Using PET-MAD-S 1.6 in UPET, I look for the pressure at which the density of IrO2 (rutile) equals 11.756 g/cm³, within 0.020 g/cm³. Runs are available at 0, 2, 4 and 8 GPa and at no other setting.

Starting at 4 GPa, I obtain 11.836 g/cm³. The value so far is too high. Since pressure raises the density, I know which side to search on, and I try 0 GPa next. It gives 11.660 g/cm³.

I fit a straight line to the last two runs and read off about 2.2 GPa. The run at 2 GPa, the nearest available setting, gives 11.750 g/cm³. This meets the target of 11.756 g/cm³ within the tolerance, and the search stops.

For reference, I collect every run from the steps above in the following table, in the order in which they were made.

```
pressure (GPa)  density (g/cm³)
4                        11.836
0                        11.660
2                        11.750
```